## Locating the share of Na replaced by Li at which Na6MnCl8 (Fm-3m) attains a target maximum zone-centre vibration frequency

Calculations with MACE-MPA-0 (MACE) are used to find the share of Na replaced by Li that brings the maximum zone-centre vibration frequency of Na6MnCl8 (Fm-3m) to 253.62 cm⁻¹, within 9.00 cm⁻¹. Calculations are available only at the following settings: 0, 33.3, 66.7, 83.3 and 100 %.

At 83.3 %, the initial calculation yields 358.40 cm⁻¹. The result is above the target. A single run does not indicate the direction, so 66.7 % is tested next, giving 311.32 cm⁻¹. A straight line through the last two runs reaches the target at about 46 %. The nearest available setting, 33.3 %, gives 251.21 cm⁻¹. This agrees with the target within the tolerance. The search ends after three runs.